**Search among crystals of two elements for a specified formation energy**

This section searches 12 crystals of two elements for one with a formation energy of -1.93 eV/atom within 0.07 eV/atom. Each candidate's formation energy is calculated in turn with PBE+D2, using Quantum ESPRESSO.

The search is guided by the mean atomic mass, which is already known for all candidates:

| candidate | mean atomic mass (u) |
|---|---|
| CuI (zinc blende) | 95.2 |
| NbMo (R-3m) | 94.4 |
| NbMo (P2/m) | 94.4 |
| NaCl (P6_3/mmc) | 29.2 |
| SrH2 (fluorite) | 29.9 |
| Cr2Te3 (R-3) | 97.4 |
| MoN (P6_3mc) | 55.0 |
| SrF2 (fluorite) | 41.9 |
| ZrSi (P6_3/mmc) | 59.7 |
| CuI (P-3m1) | 95.2 |
| MoN (rock salt) | 55.0 |
| CuI (rock salt) | 95.2 |

Earlier results for crystals of two elements show that those with a higher mean atomic mass mostly have a higher formation energy, and this guides the choice of candidates.

1. Starting with CuI (P-3m1) gives a formation energy of -0.32 eV/atom.
2. With the value above the target, a candidate with a lower mean atomic mass is needed, and ZrSi (59.7 u) gives -0.12 eV/atom.
3. ZrSi does not follow the expected trend: its result is further from the target. The mean atomic mass alone is therefore not a reliable guide, and the search carries on. With the value above the target, a candidate with a lower mean atomic mass is needed, and NaCl (29.2 u) gives -1.93 eV/atom.

This meets the target of -1.93 eV/atom to within tolerance, and the search among the crystals ends.